**Li2SiO3 (Cmc2_1): density controlled by biaxial strain in the (001) plane**

The question is which biaxial strain in the (001) plane gives Li2SiO3 (Cmc2_1) a density of 2.64 g/cm³, allowing 0.01 g/cm³. It is settled by PET-MAD-S 1.6+D3(BJ) calculations in UPET. The data cover the settings -3.6, -2.4, -1.2 and 0 % and no others.

A first calculation at 0 % returns 2.61 g/cm³.

It is known that stretching a crystal usually lowers its density. With the current value too low, the next run uses −1.2 % and yields 2.66 g/cm³.

The target of 2.64 g/cm³ lies between the results for the neighbouring settings −1.2 % and 0 %, but neither result is within the tolerance. The closest is −1.2 %, with 2.66 g/cm³. A straight line between the two results reaches the target at about −0.7 %.